We now ask at which thickness of a film with (110) faces the mean nearest-neighbour distance of MgZnTe2 (I-42d) reaches 2.642 Å, to within 0.002 Å, and we answer this with calculations using HSE06 in the unnamed code. We should keep in mind that runs are possible only at 6.7, 11.1, 15.5 and 20 Å.

The search opens with a run at 11.1 Å, which gives 2.659 Å.

That lies above the target. With only one run we do not yet know which way to move, so we add a run at 6.7 Å, which yields 2.641 Å.

This meets the target of 2.642 Å within the tolerance, which brings the search to an end.